# Share of Nb replaced by Ta needed for a given density in Nb3S2O2 (Pm)

Goal: find the share of Nb replaced by Ta at which the density of Nb3S2O2 (Pm) reaches 7.5 g/cm³, within 0.2 g/cm³. Calculations with PBEsol in SIESTA 5.4.2. Only 0, 16.7, 50, 83.3 and 100 % are open for calculation.

The first calculation, at 83.3 %, returns 8.7 g/cm³. Above target. One run does not show which way to go, so 100 % is tried next: 9.3 g/cm³. Drawing a line through the last two results gives about 50 %. At 50 % the result is 7.4 g/cm³. That meets the target of 7.5 g/cm³ within tolerance. Search closed after three runs.